Selecting from films with (100) faces that contain germanium by work function

The task is to find, among 14 films with (100) faces that contain germanium, a crystal whose work function is 4.63 eV, within 0.04 eV. Each candidate is calculated in turn with PBEsol as implemented in VASP 6.6.1.

Earlier calculations provide the mean nearest-neighbour distance for every candidate. These values are collected below.

| candidate | crystal structure | film | mean nearest-neighbour distance (Å) |
|---|---|---|---|
| ZrGeSb(100) | P4/nmm | 3.8 Å | 2.73 |
| Pd4SiGe(100) | C2/m | 13.2 Å | 2.43 |
| Si5Ge3C2(100) | I-4m2 | 5.4 Å | 2.15 |
| PtIrSiGe(100) | Pmn2_1 | 3.6 Å | 2.38 |
| Ti3AlGaGe(100) | – | 8 Å, Ge at the surface | 2.75 |
| Ti2Ni2SiGe(100) | Pmn2_1 | 7.3 Å | 2.36 |
| Pt2SiGe(100) | Pmn2_1 | 9.1 Å | 2.41 |
| NiGe(100) | Pnma | 10.7 Å | 2.34 |
| TiGeSb(100) | P4/nmm | 7.4 Å | 2.67 |
| Co2SiGe(100) | P2_1 | 13.4 Å | 2.31 |
| YTiGe(100) | P4/nmm | 6.0 Å | 2.73 |
| MoGe2(100) | Pnma | 12.6 Å | 2.57 |
| MnAlGe(100) | P4/nmm | 9.6 Å | 2.47 |
| LaNi2Ge2(100) | I4/mmm | 8.3 Å | 2.45 |

In films with (100) faces that contain germanium, as earlier results show, those with a larger mean nearest-neighbour distance mostly have a smaller work function. The search is directed accordingly. For NiGe(100), the first candidate, the work function comes out as 4.72 eV. This is too high, so a crystal with a larger mean nearest-neighbour distance comes next: PtIrSiGe(100), whose mean nearest-neighbour distance is 2.38 Å. It gives 4.76 eV. The calculation for PtIrSiGe(100) does not follow the rule of thumb, since the result moves away from the target. Other factors besides the mean nearest-neighbour distance matter, so we continue. With the result above the target, we continue with Pd4SiGe(100), whose mean nearest-neighbour distance is larger at 2.43 Å. It gives 4.61 eV. No further crystals need to be examined, since this one meets the target within the tolerance.